The density across crystals that contain zirconium: a search for a set value

The task is to find which of 10 crystals that contain zirconium has a density of 8.4 g/cm³, within 0.2 g/cm³. The density is calculated for one candidate at a time with LDA in GPAW.

The following table lists the mean atomic mass, already known, for each candidate.

| candidate | structure | mean atomic mass (u) |
|---|---|---|
| KLaZr2O6 | I-42m | 45.6 |
| ZrB | rock salt | 51.0 |
| ZrSiN2O | Cc | 32.7 |
| ZrSiGe2 | P-4m2 | 66.1 |
| Zr3TiO8 | I-42m | 37.5 |
| ZrHfNi2Sn2 | R3m | 104.1 |
| ZrNi4Cu | F-43m | 64.9 |
| ZrB2 | P6/mmm | 37.6 |
| Ba2ZrTiO6 | Fm-3m | 51.0 |
| CaZrO3 | cubic perovskite | 35.9 |

Earlier results show that for crystals that contain zirconium the density is mostly higher when the mean atomic mass is higher. The choice of candidates follows this trend.

Starting with CaZrO3, the calculated density is 4.5 g/cm³. This is below the target, so a crystal with a higher mean atomic mass is taken next: ZrSiGe2, with a mean atomic mass of 66.1 u. It gives 4.6 g/cm³. As the result lies below the target, ZrHfNi2Sn2 is chosen next for its higher mean atomic mass of 104.1 u. It yields 9.6 g/cm³. The search concludes with no crystal identified. By the guiding rule and the values obtained in three runs, the mean atomic mass of the wanted crystal should lie between 66.1 u and 104.1 u. Among the candidates not yet tried, none has a mean atomic mass in that range. Of the results, ZrHfNi2Sn2 came closest, at 9.6 g/cm³.